The task is to find the strain along [001] under uniaxial stress that gives GaIn3Se4 (I-42m) a volume per atom of 26.959 Å³, to within 0.020 Å³. The runs use r2SCAN in GPAW 26.7.0. Calculations are available only at the following settings: -1.5, -0.75, 0, +0.75 and +1.5 %.

The first run, at 0 %, gives 27.050 Å³.

So far the result is too high. It is known that stretching a crystal usually gives it more volume. The search therefore continues with −1.5 % and obtains 26.871 Å³.

A straight line through the last two runs reaches the target at about −0.76 %. The nearest available setting is −0.75 %, which gives 26.959 Å³.

The result is close enough to the target of 26.959 Å³, and the search stops here.

All runs from this section are collected in the following table in the order they were carried out.

| strain (%) | volume per atom (Å³) |
|---|---|
| 0 | 27.050 |
| −1.5 | 26.871 |
| −0.75 | 26.959 |